This page tracks a search: what strain along [100] under uniaxial stress brings the volume per atom of Rb4SnO4 (P-1) to 23.817 Å³, to within 0.020 Å³? The calculations use PBE in GPAW. Only 0, +1, +2 and +3 % are available as settings for the runs.

We begin with 0 %, which gives 23.674 Å³. So far the result is too low. We know that stretching a crystal usually gives it more volume, so the next run uses +2 % and gives 23.852 Å³. The runs at 0 % and +2 % enclose the target, so we pick +1 % between them and obtain 23.766 Å³. We find no setting that hits 23.817 Å³. The results for +1 % and +2 % sit on either side of it, both outside the tolerance. Of the two, +2 % is closer, with 23.852 Å³. A straight line through both results crosses 23.817 Å³ near +1.6 %.